Crystals with the half-Heusler structure: selection by maximum zone-centre phonon frequency without LO shift

Which of 11 crystals with the half-Heusler structure has a maximum zone-centre phonon frequency without LO shift of 171 cm⁻¹, within 6 cm⁻¹? The maximum zone-centre phonon frequency without LO shift is calculated for one candidate at a time with LDA in GPAW. The table below lists the bulk modulus for each candidate, taken from earlier calculations.

\begin{tabular}{lr}
\hline
candidate & bulk modulus (GPa) \\
\hline
ZrCoP & 195 \\
LuPdSb & 114 \\
ZnGaAu & 110 \\
TiNiSi & 183 \\
ZrAlAu & 137 \\
MgNiAs & 112 \\
ScRhS & 145 \\
TiCoBi & 150 \\
TiNiGe & 175 \\
LiHgP & 66 \\
HfAlAu & 144 \\
\hline
\end{tabular}

In earlier results for crystals with the half-Heusler structure, those with a higher bulk modulus have mostly shown a higher maximum zone-centre phonon frequency without LO shift. The search makes use of this. Starting with ZrCoP, one obtains 311 cm⁻¹. With the result above the target, ZnGaAu follows, having a bulk modulus of 110 GPa, which is lower. Its result is 168 cm⁻¹. That result is within the tolerance, and this crystal is therefore the one sought.